**Selecting among crystals that contain boron by density**

Which of 12 crystals that contain boron has a density of 2.43 g/cm³, within 0.10 g/cm³? We answer this by calculating the density of one candidate after another with r2SCAN+rVV10 in VASP. The table below gives the known mean atomic mass for every candidate.

| candidate | mean atomic mass (u) |
|---|---|
| B2PN (Cmm2) | 16.65 |
| AgB (P6_3/mmc) | 59.34 |
| GaBP2 (P-4m2) | 35.62 |
| BSbN2 (Cmm2) | 40.15 |
| B2O3 (R-3c) | 13.92 |
| BAs (P6_3/mmc) | 42.87 |
| BTe (P-3m1) | 69.20 |
| AlBN2 (P-62m) | 16.45 |
| GaBN2 (C2/m) | 27.14 |
| InBN2 (Pmm2) | 38.41 |
| B3SbN2 (P-6m2) | 30.37 |
| Al2B4As3N3 (Amm2) | 30.33 |

The choice of candidates follows a trend from earlier results for crystals that contain boron: a higher mean atomic mass mostly comes with a higher density.

For InBN2, the first candidate, the density comes out as 5.18 g/cm³.

Being above the target, the result calls for a lower mean atomic mass. The next candidate, B2O3 at 13.92 u, gives 2.41 g/cm³.

This crystal meets the target, and no further candidates are examined.